Among 16 crystals that contain gallium, one with a longitudinal speed of sound of 4.194 km/s, within 0.090 km/s, was sought. The longitudinal speed of sound was calculated for one candidate at a time with GPAW at the PBE level. The mean atomic mass was available for every candidate in advance and is tabulated below.

| candidate | structure | mean atomic mass (u) |
|---|---|---|
| GaAlAs2 | P3m1 | 61.6 |
| YScGaN3 | P3m1 | 40.9 |
| Sc3GaGe | Pm-3m | 55.4 |
| LiGaS2 | I-42d | 35.2 |
| Ga2Pt | antifluorite | 111.5 |
| AlGa2Sb3 | I-4m2 | 88.6 |
| GaInS3 | R32 | 56.1 |
| Ga2InSb3 | I-4m2 | 103.3 |
| GaPt3 | Cu3Au type | 163.7 |
| AlGaBAs3 | P3m1 | 55.4 |
| Ga2InAs3 | P6_3mc | 79.8 |
| CaGa2Se4 | I-4 | 70.8 |
| Ga2AsP | R3m | 61.3 |
| AlGa2As3 | P3m1 | 65.2 |
| YGaN2 | P-4m2 | 46.7 |
| AlGaInAs3 | P3m1 | 72.7 |

Since, for crystals that contain gallium, a higher mean atomic mass has mostly been accompanied by a lower longitudinal speed of sound in earlier results, candidates are chosen with this in view.

The calculations began with Ga2Pt, whose longitudinal speed of sound came out as 3.720 km/s. The value falls short of the target. Accordingly, Ga2InSb3, whose mean atomic mass is lower at 103.3 u, was calculated next and yielded 3.755 km/s. A result below the target was obtained, so AlGa2Sb3 was selected, having a lower mean atomic mass of 88.6 u. The calculation gave 4.196 km/s. The target of 4.194 km/s is thus met within the tolerance, and the search is concluded after three runs.